Here the question is which of 12 crystals of three elements reaches an elastic constant C13 of 156 GPa within 4 GPa, answered by calculating one candidate at a time with PBEsol in VASP. For reference, the table below lists the volume per atom of all candidates, taken from earlier calculations.

\begin{tabular}{lrr}
\hline
candidate & structure & volume per atom (Å³) \\
\hline
Rb2PdBr4 & P4/mmm & 36.3 \\
RbAu3Se2 & P-3m1 & 28.0 \\
HfTaC2 & P4/nmm & 11.5 \\
TiNb2Si2 & P4/mbm & 15.3 \\
CaCd2As2 & P-3m1 & 23.5 \\
Zn4TeS3 & P3m1 & 21.3 \\
NaTaN2 & R-3m & 11.8 \\
Mn2Al3Co & P4/mmm & 12.2 \\
Ta2NbN3 & P-6m2 & 10.7 \\
Ge2SnPb & P-4m2 & 30.0 \\
TiAl2Cu & P4/mmm & 14.3 \\
InPS4 & I-4 & 23.8 \\
\hline
\end{tabular}

For crystals of three elements, earlier results indicate that the elastic constant C13 is mostly lower where the volume per atom is larger. This relation was used to choose candidates.

For CaCd2As2, the first candidate, the result is 31 GPa. Since the value is below the target, the next choice is Ta2NbN3, whose volume per atom is smaller at 10.7 Å³. The result is 157 GPa. This matches 156 GPa within the tolerance, and the search ends with this crystal.